Exercise: at which biaxial strain in the (0001) plane does the mean nearest-neighbour distance of B2SbP (R3m) reach 2.036 Å, within 0.001 Å? We answer this with PBEsol calculations in VASP 6.6.1. Consider only 0, +1, +2 and +3 %, since runs at any other setting are not possible here.

A first calculation at 0 % gives 2.027 Å.

With the value too low, the next setting is chosen on the side indicated by the fact that stretching a crystal usually moves its atoms apart. This is +1 %, and the result is 2.036 Å.

The result is within the tolerance of the target value, so no further run is needed. The search took two runs.